**Selecting a crystal with a target effective electron mass from crystals of three elements**

Which of 10 crystals of three elements reaches an effective electron mass of 0.379 mₑ, within 0.030 mₑ? To answer this, the effective electron mass is calculated with AM05 in SIESTA 5.4.2, one candidate after another. The calculations start from crystal structures that had already been relaxed with r2SCAN. As a starting point, the table below collects the minimum direct gap of each candidate, as obtained in earlier calculations.

```
candidate         structure  minimum direct gap (eV)
BaTiO3     cubic perovskite                    1.879
SiGeO4               P6_3mc                    4.362
Ca3SeS2               P-3m1                    2.921
TaSbO5                 I4mm                    2.059
Sn2TeS3                  C2                    1.601
LaSc3O6                Imm2                    3.520
Tl2CO3                 C2/m                    2.315
HfSn3O8                C2/m                    1.793
SnSiO4               P6_3mc                    2.938
Ba3In2O6             I4/mmm                    1.462
```

Earlier results for crystals of three elements show that those with a larger minimum direct gap mostly have a larger effective electron mass, and this trend guides the choice of candidates.

1. For the first candidate, TaSbO5, the result is 0.945 mₑ.
2. Since this is too high, a crystal with a smaller minimum direct gap is taken next: Ba3In2O6, with a minimum direct gap of 1.462 eV, which gives 0.302 mₑ.
3. A linear estimate from the two latest results gives a minimum direct gap of about 1.533 eV for the target, and Sn2TeS3, which at 1.601 eV comes nearest among the remaining crystals, gives 0.398 mₑ.

With this result, the crystal in question is identified as the one that was sought, after three runs in total.